The task was to determine at which biaxial strain in the (001) plane MgZn5O6 (Cm) has a volume per atom of 12.284 Å³ to within 0.020 Å³. I answered it with SevenNet-l3i5 runs in SevenNet. The available settings are limited to -1.6, -0.8, 0, +0.8 and +1.6 %, and I have no runs at any other value.

At 0 %, the first result was 12.381 Å³. The value so far is too high. Since stretching a crystal usually gives it more volume, I moved to −1.6 %, which gave 12.203 Å³. From a straight line through the last two runs I expected the target near −0.87 %. The run at −0.8 %, the nearest setting, gave 12.293 Å³. The result lies within the tolerance of the target, so no further runs are needed.